## A target band gap among crystals that contain germanium

Among 10 crystals that contain germanium I want to find one with a band gap of 5.628 eV, within 0.200 eV. The band gap is computed with PBE0@PBE in GPAW for one candidate after another. I should add that the structures themselves were relaxed earlier with PBEsol, not with the method used for these values.

For every candidate the mean atomic mass is known in advance, as the following table shows.

| candidate | structure | mean atomic mass (u) |
|---|---|---|
| ZnGeP2 | I-42d | 50 |
| MgGeAs2 | Pna2_1 | 62 |
| Si2GeN4 | Pm | 26 |
| Li4GeO4 | Cmcm | 18 |
| Si3Ge3N8 | P-6 | 30 |
| SrGaGeH | P3m1 | 58 |
| Si3Ge3N8 | R3 | 30 |
| Si9Ge7 | Pm | 48 |
| Ca4SiGe | P4/mmm | 44 |
| Mg2GeSnO6 | Cm | 34 |

Earlier results for crystals that contain germanium show that those with a higher mean atomic mass mostly have a smaller band gap. I use this to guide my choice.

The first candidate is MgGeAs2. It gives 2.159 eV. Too low, then. I move to Mg2GeSnO6, whose mean atomic mass is lower at 34 u, and get 2.752 eV. The value falls short, so I look for a lower mean atomic mass and pick Li4GeO4, at 18 u. Its result is 6.864 eV. Drawing a straight line through the two latest points, I expect the target at a mean atomic mass of about 23 u. I take Si2GeN4, at 26 u, the nearest one left, and obtain 5.974 eV. Too high, then. I move to Si3Ge3N8 (P-6), whose mean atomic mass is higher at 30 u, and get 5.506 eV. The result lies within the tolerance of the target, which makes this the crystal I wanted.